**Shear modulus across crystals of space group P-3m1 and choice of a crystal with the wanted value**

Among 12 crystals of space group P-3m1, one with a shear modulus of 48.23 GPa to within 0.80 GPa was sought. Candidates were calculated one at a time with PBE+D3(BJ) in VASP. The volume per atom of each candidate, known from earlier calculations, is listed in the following table.

<table>
<tr><th>candidate</th><th>volume per atom (Å³)</th></tr>
<tr><td>ZrHfSe4</td><td>24.26</td></tr>
<tr><td>ZrHfS4</td><td>21.64</td></tr>
<tr><td>Al2S3</td><td>18.15</td></tr>
<tr><td>Sn3PbI8</td><td>40.60</td></tr>
<tr><td>ZrSnTe4</td><td>29.89</td></tr>
<tr><td>HfTiTe4</td><td>26.76</td></tr>
<tr><td>GeSeS</td><td>20.81</td></tr>
<tr><td>Re2Se3S</td><td>18.40</td></tr>
<tr><td>HfSeS</td><td>22.83</td></tr>
<tr><td>PtIrO4</td><td>11.94</td></tr>
<tr><td>ZrTi2S6</td><td>19.28</td></tr>
<tr><td>PtSn2S6</td><td>20.83</td></tr>
</table>

Since, for crystals of space group P-3m1, a larger volume per atom has mostly been found together with a lower shear modulus, this trend served as a guide for the choice.

Calculation starts with GeSeS, which gives 20.55 GPa.

Since the value is below the target, the next choice is PtIrO4, whose volume per atom is smaller at 11.94 Å³. The result is 48.29 GPa.

This matches 48.23 GPa within the tolerance, and the search ends with this crystal.